The target is a band gap of 1.059 eV for ZrSiC2 (P3m1), within 0.007 eV. We calculate with r2SCAN in the unnamed code to locate the biaxial strain in the (0001) plane that gives it. Runs are available at -1.6, -0.8, 0, +0.8 and +1.6 % and at no other setting.

A first calculation at 0 % gives 1.141 eV.

Too high so far. Lacking a direction from a single run, we calculate at -0.8 % and obtain 1.107 eV.

A straight line through the two latest points meets the target near -1.93 %. At -1.6 %, the closest available setting, we obtain 1.058 eV.

The value is close enough to the target, so the search concludes after three runs.